**Selection of crystals that contain phosphorus by density of states near the Fermi level**

Calculations with PW91 in Elk are used to search 8 crystals that contain phosphorus for a density of states near the Fermi level of 0.41 states/eV per atom, within 0.01 states/eV per atom. One candidate is calculated at a time. The calculations were performed on structures that had been relaxed beforehand with PBEsol. Each candidate is listed below together with its known mean atomic mass.

```
candidate        mean atomic mass (u)
NbAuP2 (R-3m)                    88.0
Cu2PF (P-4m2)                    44.3
BP (WC type)                     20.9
BP (NiAs type)                   20.9
NbAgP2 (R-3m)                    65.7
BP (rock salt)                   20.9
InP (rock salt)                  72.9
MoP (WC type)                    63.5
```

Among crystals that contain phosphorus, a higher mean atomic mass has in earlier results mostly gone with a higher density of states near the Fermi level. The choice of candidates is guided accordingly.

1. The search begins with BP (rock salt). Its density of states near the Fermi level is calculated as 0.37 states/eV per atom.
2. The result lies below the target, so Cu2PF is taken next because of its higher mean atomic mass of 44.3 u. It gives 0.25 states/eV per atom.
3. The value for Cu2PF departs from the target in the direction opposite to that expected. Factors other than the mean atomic mass are therefore involved. The search is continued. With the result too low, a candidate with a higher mean atomic mass is selected, namely NbAuP2 at 88.0 u. It yields 0.42 states/eV per atom.

The crystal sought has thus been found after three runs.